**Finding the strain along [11-20] under uniaxial stress at which LiNbO3 (R3c) reaches a target uniaxial stress**

At which strain along [11-20] under uniaxial stress does the uniaxial stress of LiNbO3 (R3c) reach 3.4 GPa, within 0.3 GPa? This question is answered by calculations with PBEsol in VASP 6.6.1. Calculations can be carried out only at the following settings: -2, -1, +1 and +2 %.

A first calculation is made at −1 %. The result is −1.7 GPa. It is known that more stretching needs more tensile stress. With the present value too low, the search therefore continues with +1 %, and the result is 1.7 GPa. The last two runs suggest, by a linear estimate, a setting of about +2.0 %. The closest one available is +2 %, and it yields 3.3 GPa. This agrees with the target of 3.4 GPa within the tolerance, which concludes the search after three runs.